## Finding the biaxial strain in the (110) plane that gives Ga2TeS2 (I4_1md) its desired volume per atom

At which biaxial strain in the (110) plane does the volume per atom of Ga2TeS2 (I4_1md) reach 26.57 Å³, within 0.04 Å³? Calculations with r2SCAN in the unnamed code are used to answer this question. Calculations are available only at the following settings: -0.75, 0, +0.75 and +1.5 %.

The first run, at +0.75 %, gives 26.32 Å³.
It is well established that stretching a crystal usually gives it more volume. As the current result was too low, the setting +1.5 % was the sensible next choice, and it returned 26.59 Å³.
The result falls within the tolerance, which concludes the search.
Between the runs, the value should pass through exactly 26.57 Å³ at approximately +1.444 %.